**Search over the biaxial strain in the (001) plane for a target in-plane stress of Cd2Hg2Te2SeS (Pmm2)**

We searched for the biaxial strain in the (001) plane that brought the in-plane stress of Cd2Hg2Te2SeS (Pmm2) to -0.36 GPa, within 0.04 GPa, using PET-OMat-S+D3(BJ) calculations performed with UPET. The grid of settings comprised -1, -0.5, +0.5 and +1 % only.

At -0.5 %, the initial calculation yielded -0.19 GPa.

The value obtained so far was too high. Since more stretching needs more tensile stress, the next run used -1 %, which gave -0.38 GPa.

This agreed with the target of -0.36 GPa within the tolerance, and no more runs were needed after two runs.

An interpolation of the results indicated that exactly -0.36 GPa would be obtained at roughly -0.947 %.